**Candidates from films with (11-20) faces that contain bismuth for a given ionisation energy**

Question: which of 13 films with (11-20) faces that contain bismuth has an ionisation energy of 4.425 eV, within 0.050 eV? The ionisation energy is calculated for one candidate at a time, with PBE in Quantum ESPRESSO.

From previous calculations, the mean nearest-neighbour distance of each candidate is listed below.

| candidate | crystal structure | film | mean nearest-neighbour distance (Å) |
|---|---|---|---|
| MgSnBi2(11-20) | R3m | 9.7 Å | 2.89 |
| In6BiSb3As2(11-20) | – | 7 Å, As at the surface | 2.80 |
| LiBiO3(11-20) | R-3c | 10.9 Å | 1.97 |
| NaBiSeS(11-20) | R3m | 6.2 Å | 2.69 |
| Ga5BiSb4(11-20) | R3m | 6.6 Å | 2.70 |
| CaMg2BiAs(11-20) | – | 10 Å, As at the surface | 2.78 |
| GaInBi2(11-20) | P3m1 | 7.0 Å | 2.82 |
| Sr2AgAuBi2(11-20) | P-6m2 | 9.8 Å | 2.96 |
| Ga2BiP(11-20) | R3m | 6.3 Å | 2.49 |
| BaHfBiSb(11-20) | R3m | 4.4 Å | 3.01 |
| AlBiO3(11-20) | R3c | 5.4 Å | 1.90 |
| ZnHgBiBr(11-20) | P3m1 | 7.0 Å | 2.69 |
| CaMg2Bi2(11-20) | P-3m1 | 9.6 Å | 2.98 |

Earlier results for films with (11-20) faces that contain bismuth show that those with a larger mean nearest-neighbour distance mostly have a lower ionisation energy. This guides the choice.

The first calculation, for Ga5BiSb4(11-20), gives 4.491 eV. The result is above target. Next comes In6BiSb3As2(11-20), whose mean nearest-neighbour distance is larger at 2.80 Å, and it gives 4.705 eV. For In6BiSb3As2(11-20) the value went the wrong way. The mean nearest-neighbour distance alone does not decide the outcome. Since the value is too high, a crystal with a larger mean nearest-neighbour distance is chosen next. This is MgSnBi2(11-20), with 2.89 Å, and it gives 4.384 eV. Match found. The search ends with this crystal.